The aim was to find the share of Ni replaced by Co for which Al2Ni (P-3m1) has a lattice parameter a of 2.801 Å, to a tolerance of 0.001 Å. Calculations were carried out with PET-OMat-S in UPET 0.3.1. Runs are available at 0, 33.3, 66.7 and 100 % and at no other settings.

At 66.7 %, the initial run gave a value of 2.794 Å.

The value is too low, and one point alone does not indicate the direction of the trend. A second run at 100 % gave 2.785 Å.

A linear estimate based on the last two runs places the target near 41 %. We therefore calculated at 33.3 %, the closest available setting, and obtained 2.801 Å.

With this value inside the tolerance, the search was concluded.